The question is at which share of Ni replaced by Ru the density of NiSi2 (fluorite) comes to 5.3 g/cm³, within 0.1 g/cm³. It is settled by PBE calculations run in VASP. The settings open to us are limited to 0, 25, 50, 75 and 100 %.

First run at 100 % gives 5.7 g/cm³.

Since the first run was at the end of the range and already came out too high, the search can move in one direction only. 75 % gives 5.5 g/cm³.

Following a straight line through the last two runs, about 50 % should hit the target. At 50 %, the nearest setting available, the result is 5.3 g/cm³.

Target reached within the tolerance after three runs, so no further runs are needed.